This search looks among 10 crystals that contain calcium for one whose formation energy equals −0.55 eV/atom, within 0.10 eV/atom. Candidates are calculated one after the other with PBEsol in Quantum ESPRESSO.

Previous calculations have determined the mean nearest-neighbour distance of each candidate. These values are collected in the table below.

```
candidate      structure  mean nearest-neighbour distance (Å)
SrCaHf2O6           P4mm                                 2.12
Ca4Sb2Se           P-6m2                                 2.95
Ca2OF2              Cmmm                                 2.28
Ca2NbBiO6           Pmm2                                 2.04
CaZn2Ag          Heusler                                 2.87
CaIn2Se4            Aem2                                 2.63
Ca6As2IBr3Cl2       Pmm2                                 2.87
Ca6AsP2I3           C2/m                                 2.95
SrCaO4              I422                                 1.84
Ca3CdHg2           P-3m1                                 3.20
```

The choice of candidates is guided by earlier results for crystals that contain calcium: there, a larger mean nearest-neighbour distance mostly comes with a higher formation energy. The first calculation is for Ca2OF2. Its formation energy comes out as −3.31 eV/atom. To bring the value up, the next candidate should have a larger mean nearest-neighbour distance. The choice is Ca3CdHg2, at 3.20 Å, which gives −0.54 eV/atom. This value matches −0.55 eV/atom within the tolerance, so this crystal is the one that was looked for.